To determine the pressure at which GaAlN2 (Pmn2_1) attains a maximum zone-centre phonon frequency without LO shift of 740.9 cm⁻¹, within 1.0 cm⁻¹, a series of PBEsol calculations was carried out in VASP 6.6.1. Only the settings 0, 2, 4 and 6 GPa can be examined, as the runs are restricted to these values.

Starting at 0 GPa, the calculation gives 714.3 cm⁻¹. With the first run placed at one end of the range of settings and its result too low, the remaining candidates all lay on one side, and the following run, at 4 GPa, gave 732.3 cm⁻¹. Drawing a straight line through the last two points suggests a setting of about 5.9 GPa. The calculation at 6 GPa, the nearest possible value, gives 741.2 cm⁻¹. This lies within the tolerance, and the search ended there.

In the table below, the runs described above appear in the sequence in which they were performed.

\begin{tabular}{lr}
\hline
pressure (GPa) & max. phonon at Γ, no LO shift (cm⁻¹) \\
\hline
0 & 714.3 \\
4 & 732.3 \\
6 & 741.2 \\
\hline
\end{tabular}